The question is at which pressure the volume per atom of Li2TaSbO6 (R3) reaches 10.492 Å³, within 0.040 Å³. I answer it with PBE calculations in Quantum ESPRESSO 7.5. The available runs cover 0, 3, 6, 9 and 12 GPa, with nothing in between.

Starting at 9 GPa, I get a value of 10.122 Å³.

At this point the result is too low, and pressure lowers the volume per atom. That points to 3 GPa, and the run there gives 10.518 Å³. That is within the tolerance, and the search stops here.